Question: at which biaxial strain in the (0001) plane does the volume per atom of HfS2 (CdI2 type) reach 22.5 Å³, within 0.1 Å³? Calculations with PBE+D3(BJ) in VASP 6.6.1 answer it. The set of possible settings is fixed. It consists of -1.5, 0, +1.5 and +3 %.

The first run is at 0 %. It gives 21.5 Å³.

Because stretching a crystal usually gives it more volume and the current value is too low, the next setting to try is +3 %. This yields 22.5 Å³. The result is close enough to the target 22.5 Å³. No further run is needed.